## Target maximum atomic spin moment of VCrTe2Se2 (P-6m2): scan in biaxial strain in the (0001) plane

At which biaxial strain in the (0001) plane does VCrTe2Se2 (P-6m2) reach a maximum atomic spin moment of 0.68 μB, within 0.09 μB? This is determined by calculations with PBE in SIESTA 5.4.2. Input structures: relaxed with rev-vdW-DF2. The permitted settings are -3, 0, +1.5 and +3 %. No other values can be requested.

The search starts at 0 %, which gives 1.64 μB.

Since the result exceeds the target and one run cannot show the trend, +3 % is tried next. Result: 2.61 μB.

From the last two points, a straight line predicts the target at about -3.0 %. Running at -3 %, the nearest available value, gives 0.74 μB.

With 0.74 μB at -3 %, the target of 0.68 μB is met after three runs.

The runs described above are listed below in the order in which they were made.

```
strain (%)  max. spin moment of an atom (μB)
0                                       1.64
3                                       2.61
-3                                      0.74
```